## The formation energy of crystals of space group Imm2 that contain phosphorus: looking for a match

Here, 11 crystals of space group Imm2 that contain phosphorus are candidates for a formation energy of -0.39 eV/atom, with a tolerance of 0.01 eV/atom. Their formation energies are calculated singly with PET-MAD-S 1.6, run in UPET 0.3.1, until one fits. Previous calculations have established the volume per atom of all the candidates, which are summarised in the table below.

\begin{tabular}{lr}
\hline
candidate & volume per atom (Å³) \\
\hline
GaIn4P5 & 24.5 \\
B5P3N2 & 9.2 \\
Al3In2As3P2 & 24.0 \\
B3PN2 & 7.7 \\
In3SbAsP & 29.5 \\
Ga3AsP2 & 21.1 \\
Al5Sb4P & 27.5 \\
Al2GaBi2P & 27.8 \\
Al2GaAs2P & 22.0 \\
Al4GaP4N & 18.2 \\
Al2GaSb2P & 26.1 \\
\hline
\end{tabular}

In crystals of space group Imm2 that contain phosphorus, as earlier calculations show, a larger volume per atom mostly coincides with a higher formation energy. The search takes this tendency as its guide.

Beginning with Al5Sb4P, the formation energy is found to be -0.32 eV/atom. The result exceeds the target, and the search turns to a smaller volume per atom. The choice is GaIn4P5, at 24.5 Å³, which yields -0.39 eV/atom. This crystal fulfils the requirement, and no further candidates need to be examined.